**The band gap of GaP (zinc blende) as a function of biaxial strain in the (001) plane**

This section determines the biaxial strain in the (001) plane at which the band gap of GaP (zinc blende) reaches 1.846 eV, within 0.020 eV. The answer is obtained from r2SCAN+D4 calculations in VASP 6.6.1. The available runs are restricted to the settings -3, -2, -1 and 0 %.

The search starts at -3 %, where the result is 1.488 eV.

Because the initial run was made at the extreme setting and its value was too low, the search could continue in one direction only. At -1 % the value is 1.725 eV.

The last two results, joined by a straight line, reach the target at roughly 0.0 %. At 0 %, the nearest available setting, the result is 1.837 eV.

With this result the target of 1.846 eV is met within the tolerance, and the search ends.

The runs described above are listed below in the order in which they were performed.

```
strain (%)  band gap (eV)
-3                  1.488
-1                  1.725
0                   1.837
```